Here 9 crystals that contain calcium are searched for an elastic constant C11 of 123.95 GPa, within 3.00 GPa. PET-MAD-S 1.6+D3(BJ) runs in UPET take them one after another.

Candidates and their formation energy, from earlier calculations:

```
candidate	structure	formation energy (eV/atom)
BaSrCa2N2Cl2	R3m	-1.80
Ba3CaH8	Pm-3m	-0.62
Rb2CaZnF6	P4/mmm	-3.32
Sr2CaF6	P-3m1	-4.30
Cs4RbCa2As3	I4/mmm	-0.73
Cs5Ca2As3	I4/mmm	-0.74
CaMoN2	P6_3/mmc	-1.18
Ba3CaBr8	Pm-3m	-2.68
CaZrS3	R32	-2.09
```

In earlier results on crystals that contain calcium, formation energies and elastic constants C11 mostly move in opposite directions: a higher formation energy, a lower elastic constant C11. That guides the choice.

A first run on BaSrCa2N2Cl2 returns an elastic constant C11 of 102.65 GPa. Below target, so CaZrS3 is chosen for its lower formation energy of −2.09 eV/atom. It yields 101.76 GPa. Formation energy pointed one way, but the result for CaZrS3 went the other. The rule of thumb has limits. To bring the value up, the next candidate has a lower formation energy: Ba3CaBr8 (−2.68 eV/atom). It returns 55.00 GPa. The rule of thumb fails for Ba3CaBr8, whose result drifted from the target. More than formation energy is at work. To bring the value up, the next candidate has a lower formation energy: Rb2CaZnF6 (−3.32 eV/atom). It returns 123.48 GPa. That matches 123.95 GPa within the tolerance, so this is the crystal.